Among 13 crystals that contain molybdenum, one with an effective hole mass of 0.749 mₑ, within 0.030 mₑ, is to be found. Candidates are calculated one by one with LDA in CP2K. For each candidate, the band gap is available from earlier calculations, as listed here.

| candidate | band gap (eV) |
|---|---|
| Mo3Se2S4 (P1) | 0.72 |
| Mo2Se3S (Imm2) | 0.69 |
| Mo2TeSe3 (Cm) | 0.69 |
| MoS2 (P6_3/mmc) | 0.69 |
| Mo2Se3S (P-3m1) | 0.35 |
| MoSeS (Pm) | 0.62 |
| Mo4Se5S3 (Cm) | 0.75 |
| Mo4TeSe2S5 (Pm) | 0.36 |
| Mo4Te7S (Pm) | 0.43 |
| Mo4Te4Se3S (Cm) | 0.42 |
| MoSeS (C2/m) | 0.73 |
| Mo2SeS3 (Pm) | 0.66 |
| MoSeS (P6_3mc) | 0.65 |

Since earlier results for crystals that contain molybdenum show the effective hole mass mostly falling as the band gap rises, we choose candidates with this in mind. For the first candidate, Mo2SeS3, we obtain an effective hole mass of 0.700 mₑ. Since the value is too low, we look for a smaller band gap. MoSeS (P6_3mc), at 0.65 eV, gives 0.755 mₑ. This crystal meets the requirement, and we stop here after two runs.